We are looking for a crystal among 9 crystals that contain sulfur whose maximum lasting d-shell moment is 2.79 μB to within 0.10 μB. The maximum lasting d-shell moment is calculated for one candidate after another, using PBEsol+DMFT in w2dynamics. The structures themselves come from an earlier relaxation with rVV10, not from the method used for the properties. The DMFT results are for the paramagnetic state at 600 K.

The following table gives, for each candidate, the maximum instantaneous d-shell moment found in earlier calculations.

| candidate | structure | max. instantaneous moment of a d shell (μB) |
|---|---|---|
| TiS2 | Cm | 1.45 |
| HfVSe2S2 | P-3m1 | 1.98 |
| MnGa2S4 | P-3m1 | 4.57 |
| Ga2CuS4 | P-3m1 | 0.53 |
| ZrVS4 | P-3m1 | 1.92 |
| VSnS4 | P-3m1 | 1.92 |
| ZnCoS2 | P-4m2 | 2.84 |
| VPt2S6 | C2/m | 1.93 |
| CrCo2S4 | P-42m | 1.94 |

Earlier results for crystals that contain sulfur show that those with a larger maximum instantaneous d-shell moment mostly have a larger maximum lasting d-shell moment. We used this to guide our choice of candidates.

1. First we calculate VSnS4, which gives 0.95 μB.
2. That is too low. The next candidate should have a larger maximum instantaneous d-shell moment, so we choose ZnCoS2, with 2.84 μB, and obtain 2.80 μB.

With 2.80 μB, ZnCoS2 is a crystal that meets the target. That took two runs.